Searching crystals of three elements for a crystal with a given band gap

Target: a band gap of 1.768 eV, within 0.100 eV, among 14 crystals of three elements. Each candidate is calculated with rSCAN in GPAW 26.7.0, one after the other. These calculations start from structures relaxed with another method, PBEsol.

The table below gives the known mean atomic mass for every candidate.

| candidate | structure | mean atomic mass (u) |
|---|---|---|
| Na4HCl3 | Pm-3m | 24.91 |
| Al2AsP | R3m | 39.96 |
| Al2SnO5 | Pnma | 31.58 |
| Sn4SeS7 | R3m | 64.85 |
| NiIrGe | P6_3/mmc | 107.85 |
| FeAuPt2 | P4/mmm | 160.74 |
| MnFe2Co | P4/mmm | 56.39 |
| Zn4Te3S | P-43m | 84.55 |
| ZrHfSi2 | Pm | 81.47 |
| Na3BS3 | C2/c | 25.14 |
| BaCu2S2 | I4/mmm | 65.71 |
| LiNbO3 | R-3c | 29.57 |
| HfSnO4 | Cmmm | 60.20 |
| YScN2 | P3m1 | 40.47 |

Earlier results for crystals of three elements show that those with a higher mean atomic mass mostly have a smaller band gap. The search uses this to choose the next candidate.

Calculation of Na4HCl3 comes first and gives 4.791 eV. Too high. The next candidate, NiIrGe, has a higher mean atomic mass of 107.85 u and gives 0.000 eV. From the last two results, a linear estimate puts the target at about 77.24 u in mean atomic mass. Among those left, ZrHfSi2 is nearest at 81.47 u, and its result is 0.000 eV. The result is too low, so the next candidate has a lower mean atomic mass: Al2AsP, with 39.96 u. It gives 1.706 eV. The result is close enough to the target, and the search stops at this crystal.